Which of 10 films with (010) faces that contain nitrogen reaches a work function of 3.44 eV, within 0.08 eV, is settled by calculation. With PBEsol in VASP, the candidates are treated one at a time. We begin from the mean nearest-neighbour distance of the candidates, available from earlier calculations and listed below.

| candidate | crystal structure | film | mean nearest-neighbour distance (Å) |
|---|---|---|---|
| ZrHf3CN(010) | Amm2 | 15.1 Å | 2.2189 |
| Zr2Hf3N5(010) | Immm | 9.0 Å | 2.1800 |
| VW2CN2(010) | Amm2 | 4.3 Å | 2.0395 |
| ZrHf2CN2(010) | Imm2 | 9.1 Å | 2.1778 |
| AlBPN(010) | Cm | 4.6 Å | 1.6944 |
| Ta3CN2(010) | Amm2 | 13.7 Å | 2.0587 |
| ZrTiN2(010) | C2/m | 6.2 Å | 2.0457 |
| ScTi2N3(010) | Immm | 4.3 Å | 2.0629 |
| SiC3N4(010) | – | 11 Å, Si at the surface | 1.4517 |
| Ta2NbN3(010) | Amm2 | 4.4 Å | 2.1017 |

For films with (010) faces that contain nitrogen, previous results indicate that the mean nearest-neighbour distance and the work function tend to move in opposite directions, those with a larger mean nearest-neighbour distance mostly having a smaller work function. We use this to pick candidates. For Ta3CN2(010), the first candidate, the calculation gives a work function of 4.45 eV. The result lies above the target. We therefore turn to a crystal with a larger mean nearest-neighbour distance, namely ZrHf3CN(010) (2.2189 Å), and obtain 3.45 eV. The result meets the target of 3.44 eV within the tolerance, and this crystal is the one sought.